To find which of 15 crystals of space group P3m1 that contain nitrogen reaches a maximum zone-centre phonon frequency without LO shift of 480.1 cm⁻¹ within 20.0 cm⁻¹, the candidates are calculated one after another with MACE at the MACE-MPA-0 level. Listed below is the known mean atomic mass of each candidate crystal.

| candidate | mean atomic mass (u) |
|---|---|
| Y3Sc2AlN6 | 38.97 |
| Zr2HfCN2 | 66.83 |
| Y2Al3BN6 | 29.47 |
| VCrWN3 | 54.80 |
| TiVMo2N4 | 43.34 |
| Al5Ga2BN8 | 24.83 |
| Ta2V2CN3 | 64.73 |
| In3AsPN | 77.39 |
| In2PN | 68.66 |
| Al3PN2 | 23.32 |
| Ti2TaWN4 | 64.57 |
| Co2BrN | 52.94 |
| CdSiSbN | 69.07 |
| Ti2Mo2CN3 | 42.71 |
| MgVN2 | 25.82 |

For crystals of space group P3m1 that contain nitrogen, earlier results show that the mean atomic mass and the maximum zone-centre phonon frequency without LO shift mostly move in opposite directions, with a higher mean atomic mass usually coinciding with a lower maximum zone-centre phonon frequency without LO shift, and the search made use of this. The first candidate is Zr2HfCN2, whose maximum zone-centre phonon frequency without LO shift comes out as 517.2 cm⁻¹. The value lies above the target, which points to a candidate whose mean atomic mass is higher. For In2PN, with 68.66 u, the result is 473.3 cm⁻¹. This value matches the target of 480.1 cm⁻¹ within the tolerance, so this crystal is the one sought.